Using r2SCAN in VASP 6.6.1, we search for the biaxial strain in the (001) plane at which the volume per atom of BaSrTi2O6 (I4mm) lies within 0.02 Å³ of 12.30 Å³. Only the settings -2.4, -1.2, 0, +1.2 and +2.4 % are open to calculation, so the search proceeds over this list alone.

A first calculation at +2.4 % yields 12.78 Å³.

So far the value is too high. Since stretching a crystal usually gives it more volume, the next setting should lie on the side that corrects this, and we therefore try +1.2 %, which gives 12.61 Å³.

A linear estimate from the last two points puts the target at roughly -1.0 %, so the next run is at -1.2 %, the nearest setting we can use. It yields 12.35 Å³.

The last step went the right way but not far enough, so we continue further to -2.4 %. This gives 12.30 Å³.

That is close enough to 12.30 Å³ to meet the tolerance, and the search is therefore finished.